The task is to bring the mean nearest-neighbour distance of Ag (fcc) to 2.8744 Å, within 0.0040 Å, by changing the pressure. Each run is a MACE-MPA-0 calculation in MACE 0.3.16. Only a fixed set of settings can be used. These are 0, 2.5, 5 and 7.5 GPa.

The first run, at 5 GPa, gives 2.8925 Å.

The last run gives a value that is too high. The next setting follows from the fact that pressure usually brings the atoms closer together. It is 7.5 GPa, and it gives 2.8726 Å.

This is close enough to 2.8744 Å. The search ends after two runs.